# Which pressure brings Ba2SrO3 (Cmcm) to the target volume per atom?

The aim is to find the pressure at which Ba2SrO3 (Cmcm) reaches a volume per atom of 17.505 Å³, to within 0.050 Å³. We use LDA calculations, run in SIESTA 5.4.2. The settings we can compute are limited to 0, 1.5, 3, 4.5 and 6 GPa.

At 3 GPa, the first run gives 17.741 Å³. The value so far is too high. Since pressure lowers the volume per atom, the next setting to try is 6 GPa, which gave 17.256 Å³.

A linear estimate based on the last two runs gives about 4.5 GPa. The closest available choice is 4.5 GPa, which yields 17.490 Å³. This meets the target of 17.505 Å³ within the tolerance, so no further runs are needed.